### Choice of the strain along [001] under uniaxial stress for a prescribed band gap of Sb2Se3 (Pnma)

Objective: the strain along [001] under uniaxial stress at which Sb2Se3 (Pnma) has a band gap of 1.900 eV, to within 0.008 eV. Method: B3PW91 as implemented in PySCF. Geometries were taken from a preceding HSE06+D3 relaxation. Calculations are available only at the following settings: -2, -1, 0, +1 and +2 %.

The search starts at 0 %, giving 1.953 eV. Since the value is too high and its dependence on the setting is unknown, a second point at +1 % is calculated: 1.992 eV. From a straight line through the last two runs, the target lies at about −1.4 %. The run at −1 %, the closest available setting, gives 1.899 eV. With this result inside the tolerance, the search concludes after three runs.

The table below lists every run in the sequence in which it was carried out.

| strain (%) | band gap (eV) |
|---|---|
| 0 | 1.953 |
| 1 | 1.992 |
| −1 | 1.899 |